At which biaxial strain in the (001) plane does the mean nearest-neighbour distance of BN (zinc blende) come to 1.5671 Å, within 0.0020 Å? Calculations with RPBE in SIESTA answer this. The settings that can be run are -2, -1, 0, +1 and +2 %, and nothing in between.

We start at 0 % and obtain 1.5756 Å. So far the result is too high, and it is known that stretching a crystal usually moves its atoms apart. The search therefore continues with -1 % and obtains 1.5673 Å. This result lies within the tolerance, and the search ends here.